## Locating the pressure at which Ba2SrO3 (Cmcm) attains a given volume per atom

We seek the pressure at which the volume per atom of Ba2SrO3 (Cmcm) equals 18.21 Å³ to within 0.06 Å³. The calculations use TM as implemented in VASP 6.6.1. Runs are limited to 0, 1.5, 3, 4.5 and 6 GPa, and no intermediate settings are available.

The first run, at 0 GPa, gives 19.20 Å³.

Physically, pressure lowers the volume per atom. As the value so far is too high, the next run was made with 3 GPa, which yields 18.51 Å³.

A linear estimate from the last two results places the target near 4.3 GPa. We therefore run at 4.5 GPa, the closest available setting, and obtain 18.21 Å³.

The deviation from the target is now within the tolerance. In all, three runs were made.